### Screening of crystals of space group P3m1 that contain palladium for elastic constant C11

Among 11 crystals of space group P3m1 that contain palladium, a crystal with an elastic constant C11 of 341.06 GPa within 9.00 GPa is sought. The elastic constant C11 is obtained for one candidate after another from PET-OMat-S calculations in UPET.

The table below lists the volume per atom of each candidate, as known from earlier calculations.

| candidate | volume per atom (Å³) |
|---|---|
| Co2Ni2PdPt | 12.65 |
| CuAu3Pd | 18.63 |
| Co2Ni2CuPd | 11.88 |
| Co2Ni3Pd | 11.70 |
| AuPdSn2 | 22.18 |
| NiAuPdSn | 18.62 |
| Ni2Cu3Pd4Sn3 | 15.14 |
| In2AuPd2 | 20.04 |
| CoNiPd | 12.53 |
| MnFePd9Pt | 15.05 |
| CoCuPdSn | 16.74 |

Earlier results for crystals of space group P3m1 that contain palladium show that those with a larger volume per atom mostly have a lower elastic constant C11. This guides the choice of the next candidate.

For CuAu3Pd, the first candidate, the calculated elastic constant C11 is 117.02 GPa. With the result too low, a candidate with a smaller volume per atom is selected, namely Co2Ni3Pd at 11.70 Å³. It yields 335.71 GPa. This crystal meets the target of 341.06 GPa within the tolerance and is the one sought.